The question is which of 13 crystals of two elements has a mean nearest-neighbour distance within 0.020 Å of 3.006 Å. rSCAN calculations in VASP are done for one candidate at a time. Known values of mean atomic mass for each candidate are given in the table.

```
candidate  structure  mean atomic mass (u)
TaV            P-3m1                   116
ReB3            R-3m                    55
AlPd       CsCl type                    67
InN         wurtzite                    64
Au2S           Pn-3m                   142
GaAs       NiAs type                    72
LaO        rock salt                    77
NbW2          I4/mmm                   154
SiP2            Pa-3                    30
IrMo           P-3m1                   144
Cu2Sb         P4/nmm                    83
Cu3Rh           Cmmm                    73
BiSb             R3m                   165
```

For crystals of two elements, earlier results indicate that the mean nearest-neighbour distance is mostly larger when the mean atomic mass is higher. This rule guided the next choice.

1. The first calculation is for TaV and gives 2.624 Å.
2. Since the value is too low, the next candidate should have a higher mean atomic mass. BiSb (165 u) is chosen and gives 3.009 Å.

The search ends here, as this crystal fits the target. In total, two runs were made.